### CrMoBiSb3 (Pm): choosing the strain along [100] under uniaxial stress to obtain a given transverse strain

For CrMoBiSb3 (Pm), the aim is a transverse strain of -0.608 %, within 0.080 %, and the quantity to be varied is the strain along [100] under uniaxial stress. The calculations were carried out at the MACE-MPA-0 level in MACE 0.3.16. Calculations are, however, available only at -2.4, -1.2, +1.2 and +2.4 %, so the answer must be drawn from these settings alone.

We begin at -2.4 %, which gives 0.967 %. -1.2 % is the setting taken next. The reasoning is straightforward: the value is at present too high, and a crystal that is stretched in one direction usually shrinks across it. At -1.2 % the calculation gives 0.471 %.

On a linear estimate, the target should be met at approximately +1.4 %. The closest setting on offer is +1.2 %, and there the result is -0.435 %. Continuing in the same direction to +2.4 %, one obtains -0.858 %. Although the target of -0.608 % is bracketed by the results for +1.2 % and +2.4 %, two neighbouring settings, it is not matched within the tolerance by either. The best available is +1.2 %, at -0.435 %. A linear estimate places the target at about +1.7 %.